# A screen of crystals that contain zinc by band gap

To find which of 14 crystals that contain zinc reached a band gap of 1.33 eV, within 0.05 eV, candidates were calculated singly with PBE+D3 in CP2K 2026.2. The table below shows the mean nearest-neighbour distance for every candidate, taken from earlier calculations.

<table>
<tr><th>candidate</th><th>mean nearest-neighbour distance (Å)</th></tr>
<tr><td>Zn4Se3S (Amm2)</td><td>2.3960</td></tr>
<tr><td>Zn3HgTe4 (P3m1)</td><td>2.6806</td></tr>
<tr><td>MgZn3Te4 (Cm)</td><td>2.6732</td></tr>
<tr><td>Ca2ZnBi2 (Ibam)</td><td>2.9537</td></tr>
<tr><td>Sr2Zn4InTl (R-3m)</td><td>3.0859</td></tr>
<tr><td>ZnCdSn2O6 (Cm)</td><td>2.0501</td></tr>
<tr><td>Zn4SiSnO8 (F-43m)</td><td>1.8990</td></tr>
<tr><td>Zn3CdHg2Te6 (Cm)</td><td>2.7097</td></tr>
<tr><td>Zn2CdSnO4 (P4mm)</td><td>2.1000</td></tr>
<tr><td>ZnCdTeSe (P3m1)</td><td>2.5606</td></tr>
<tr><td>KZnF3 (cubic perovskite)</td><td>2.2364</td></tr>
<tr><td>Zn3CdTe4 (P-43m)</td><td>2.6869</td></tr>
<tr><td>ZnSn3 (P6_3/mmc)</td><td>3.2326</td></tr>
<tr><td>ZnCdSe2 (P3m1)</td><td>2.5179</td></tr>
</table>

The choice of candidates drew on a pattern seen earlier in crystals that contain zinc: where the mean nearest-neighbour distance was larger, the band gap was mostly smaller.

The first candidate was ZnCdSe2, with a band gap of 0.68 eV. Too low, and the search moved to a smaller mean nearest-neighbour distance, choosing Zn4Se3S (2.3960 Å), which gave 1.34 eV. This crystal met the target, and the search ended there.